**Finding a target electron affinity among films with (10-10) faces**

Which of these 11 films with (10-10) faces reaches an electron affinity of 0.53 eV, to within 0.10 eV? Candidates were calculated one by one, HSE06@PBE in GPAW. Before these calculations, all crystal structures were relaxed with LDA. Earlier calculations give the following band gaps for the candidates:

| candidate | crystal structure | film | band gap (eV) |
|---|---|---|---|
| InP(10-10) | wurtzite | 7.1 Å | 1.931 |
| K2BrCl(10-10) | R-3m | 5.1 Å | 4.981 |
| Al2GaInO6(10-10) | P-3m1 | 5.4 Å | 3.443 |
| AlN(10-10) | wurtzite | 10.7 Å | 3.967 |
| AlInS3(10-10) | P6_3/mmc | 13.5 Å | 1.830 |
| CdO(10-10) | – | 12 Å, Cd at the surface | 1.049 |
| SiGe3(10-10) | P6_3mc | 6.8 Å, H-capped | 1.736 |
| Al4SbAs3(10-10) | – | 14 Å, Sb at the surface | 1.262 |
| Al4As3N(10-10) | – | 14 Å, N at the surface | 1.705 |
| GaP(10-10) | wurtzite | 6.6 Å | 2.107 |
| Cs2ZrF6(10-10) | P-3m1 | 21.4 Å | 8.514 |

Among films with (10-10) faces, a larger band gap has mostly gone with a smaller electron affinity in earlier results, so the search uses that.

I started with AlInS3(10-10). Result: 4.34 eV. The result is too high. Cs2ZrF6(10-10), whose band gap is 8.514 eV and so larger, gives 0.54 eV. This crystal meets the target within the tolerance. Total: two runs.